## Screening crystals that contain magnesium for a given band gap

This brief looks among 16 crystals that contain magnesium for one with a band gap of 1.431 eV, with a tolerance of 0.200 eV. Runs use PBEsol in Quantum ESPRESSO 7.5, one candidate at a time. The crystal structures were relaxed beforehand with PBE.

The mean atomic mass is already known for each candidate, as listed below.

| candidate | mean atomic mass (u) |
|---|---|
| MgV2O4 (Cmcm) | 27 |
| CaMgAsBr (Pmm2) | 55 |
| SrMg2Al2 (Cm) | 38 |
| MgZnSeS (P3m1) | 50 |
| MgAl4CdO8 (F-43m) | 27 |
| BaMg2Al2 (Cm) | 48 |
| Mg3Zn3N4 (P2/m) | 33 |
| MgH4Cl2O2 (C2/m) | 15 |
| MgSiN2 (I-42d) | 20 |
| MgZnSe2 (P-4m2) | 62 |
| Mg2ScTaS6 (Fm-3m) | 47 |
| MgHfSi2O7 (C2) | 34 |
| MgO (rock salt) | 20 |
| MgZn4O5 (R-3m) | 37 |
| LaMg (CsCl type) | 82 |
| MgZn (R-3m) | 45 |

Guide for the choice: in earlier results for crystals that contain magnesium, crystals with a higher mean atomic mass have mostly had a smaller band gap.

I start with CaMgAsBr, which gives 0.920 eV.

The result is below the target. Next is MgZnSeS, whose mean atomic mass is lower at 50 u. It gives 1.534 eV.

This crystal fits the requirement. Search complete.